Using VASP at the r2SCAN+D3(BJ) level, we looked for a crystal among 8 sheets that contain hafnium whose ionisation energy is 4.93 eV, within 0.06 eV, one calculation at a time.

The band gap of each candidate is already known from earlier calculations:

```
candidate	form	band gap (eV)
HfSn3S8	2 layers	1.182
ZrHfSe3S	single layer	0.874
HfTeSe	turned 180°, Se over Hf	0.169
Hf3Te2Se3S	single layer	0.341
Hf3Se5S	single layer	1.060
Hf3SeS5	3 layers	1.412
Hf4TiSnS12	single layer	0.860
ZrHf2Se6	single layer	0.907
```

Earlier results for sheets that contain hafnium suggest that the ionisation energy is mostly higher where the band gap is larger, and the search uses this as a guide. We began with ZrHf2Se6, which gives 5.92 eV. The result is above the target, so we moved to Hf3Te2Se3S, whose band gap is smaller at 0.341 eV. It gives 5.09 eV. The last two results, taken on a straight line, point to a band gap near 0.232 eV. Next is HfTeSe, closest at 0.169 eV. It gives 4.93 eV. So this is the one, and the search is complete after three runs.